The thickness of a film with (0001) faces giving TiTa2 (P-3m1) a mean nearest-neighbour distance of 2.748 Å (within 0.004 Å) is sought. Each run uses EAM in LAMMPS. Runs are available only at 5.7, 8.5, 11.3 and 14.1 Å.

Initial setting 5.7 Å, result 2.691 Å.
Result of the first run is below the target. That run already sat at the limit of the range, so the search can only move one way. 8.5 Å gives 2.729 Å.
Still short of the target. Further on at 11.3 Å gives 2.750 Å.
That meets the tolerance. No further runs needed.